Screening films with (11-20) faces for a target minimum direct gap

The target was a minimum direct gap of 2.72 eV, within 0.08 eV, and the candidates were 11 films with (11-20) faces. I calculated them one at a time with PBEsol in VASP. I started from the mean nearest-neighbour distance values that earlier calculations had produced for the candidates:

\begin{tabular}{lrrr}
\hline
candidate & crystal structure & film & mean nearest-neighbour distance (Å) \\
\hline
Cd2SeS(11-20) & R3m & 4.2 Å & 2.48 \\
Ca2SbBr(11-20) & P-6m2 & 10.6 Å & 3.02 \\
AlBN2(11-20) & P3m1 & 8.6 Å & 1.59 \\
CaAlCuSb2(11-20) & P3m1 & 8.8 Å & 2.69 \\
Hg5Se4S(11-20) & R3m & 6.5 Å & 2.58 \\
SnPbSeS(11-20) & P3m1 & 8.2 Å & 2.72 \\
AlGa3InP5(11-20) & R3m & 7.8 Å & 2.35 \\
Mg2Zn3Se2S3(11-20) & R3m & 5.9 Å & 2.34 \\
GaAl3N4(11-20) & P3m1 & 7.8 Å & 1.85 \\
ScInSeS(11-20) & – & 7 Å, Se at the surface & 2.59 \\
Cd4Te2SeS(11-20) & R3m & 6.6 Å & 2.62 \\
\hline
\end{tabular}

For films with (11-20) faces, a larger mean nearest-neighbour distance had mostly gone with a smaller minimum direct gap in earlier results. I chose candidates with that in mind.

The search began with Cd4Te2SeS(11-20), for which I got 1.49 eV. Too low, so I moved to a smaller mean nearest-neighbour distance and tried GaAl3N4(11-20), whose mean nearest-neighbour distance is 1.85 Å. The result was 2.38 eV. The result was below the target, so the next candidate needed a smaller mean nearest-neighbour distance. I chose AlBN2(11-20) (1.59 Å), which gave 2.72 eV. With this crystal inside the tolerance, the search was complete after three runs.